We look for the biaxial strain in the (001) plane that brings the volume per atom of ScAlGa6O12 (P1) to 10.86 Å³, with a tolerance of 0.02 Å³. Each run uses PET-MAD-S 1.6 in UPET. Only the settings -0.75, 0, +0.75 and +1.5 % are available for runs.

At 0 %, the first calculation yields 10.66 Å³. So far the result is too low. We know that stretching a crystal usually gives it more volume. This tells us which side to search, and the next run uses +1.5 %, which gives 10.87 Å³. That meets the target within the tolerance. The search ends here, after two runs. Between the runs, the value would hit exactly 10.86 Å³ near +1.429 %.